The question is simple: for which strain along [11-20] under uniaxial stress does the minimum direct gap of WS2 (P6_3/mmc) come to 2.19 eV, within a margin of 0.01 eV? Calculations with GFN1-xTB in tblite supply the answer. The calculations can only be run at a fixed set of settings, however: -1, 0, +1 and +2 %.

At 0 %, the starting point, the result is 2.15 eV. This is below the target, but one run alone cannot say in which direction to move. A second run at +1 % gives 2.08 eV.

A linear estimate from the last two runs points to roughly -0.6 %, so the next run is at -1 %, the nearest available, giving 2.19 eV. That is within the tolerance, so the search stops here.